To find a crystal with an elastic constant C13 of 58 GPa (tolerance 2 GPa) among 11 crystals of space group I-4m2, we calculated candidates individually with PET-OMat-S in UPET. Below, the candidates are listed together with their volume per atom, taken from earlier calculations.

| candidate | volume per atom (Å³) |
|---|---|
| Si7Pb3 | 25.83 |
| Zn2HgTe2Se | 29.72 |
| KLiMnS2 | 22.03 |
| ZrMnC | 13.91 |
| GaCu4AsO8 | 11.60 |
| AlGa2AsP2 | 21.79 |
| CoNiCuMo | 12.03 |
| Zn5Te2S3 | 23.68 |
| Mg4CdO5 | 13.13 |
| CaCoNiAs2 | 16.61 |
| MgZn2Se2S | 23.46 |

For crystals of space group I-4m2, earlier results indicate that the elastic constant C13 is mostly lower where the volume per atom is larger. This served as a guide in the search.

1. For KLiMnS2, the first candidate, the calculated elastic constant C13 is 13 GPa.
2. Being too low, the value calls for a smaller volume per atom. For ZrMnC, with 13.91 Å³, the result is 66 GPa.
3. From the last two results, a straight line meets the target at a volume per atom of roughly 15.14 Å³. Among those left, CaCoNiAs2 is nearest with 16.61 Å³, and its result is 57 GPa.

This value for CaCoNiAs2, 57 GPa, meets the target, completing the search.